Question: what pressure gives MgAuSn (half-Heusler) a Fermi velocity of 9.760 ×10⁵ m/s, within 0.030 ×10⁵ m/s? The runs below use PBEsol as implemented in Elk 10.4.9. The crystal structures were relaxed beforehand with PBE. The settings I can compute are limited to 0, 1.5, 3, 4.5 and 6 GPa.

My first run is at 4.5 GPa. It gives 10.178 ×10⁵ m/s. The value is above the target. To find the direction, I run a second point at 3 GPa, which gives 10.053 ×10⁵ m/s. A straight line through the last two runs reaches the target at about −0.5 GPa. The nearest available setting is 0 GPa, which gives 9.756 ×10⁵ m/s. It matches the target of 9.760 ×10⁵ m/s within the tolerance. Search complete.